# Worked example: the strain along [100] under uniaxial stress at which Nb2CN (P4/mmm) reaches a given Fermi velocity

At what strain along [100] under uniaxial stress does the Fermi velocity of Nb2CN (P4/mmm) reach 7.59 ×10⁵ m/s, to within 0.01 ×10⁵ m/s? We answer this with calculations using PBE in CP2K. It should be borne in mind that the computations are limited to 0, +1.5, +3 and +4.5 %.

The opening run is made at 0 %, and it returns 7.67 ×10⁵ m/s.

The opening run, at an extreme setting, gave too high a value. That leaves settings on a single side. Next is +1.5 %, with a result of 7.64 ×10⁵ m/s.

From a linear estimate, about +4.0 % should hit the target. The closest available setting is +4.5 %, and its result is 7.56 ×10⁵ m/s.

The straight line through the last pair of points crosses the target at about +3.4 %, so the next run is at +3 %, the nearest setting. It yields 7.59 ×10⁵ m/s.

This is within the tolerance, so the search stops here.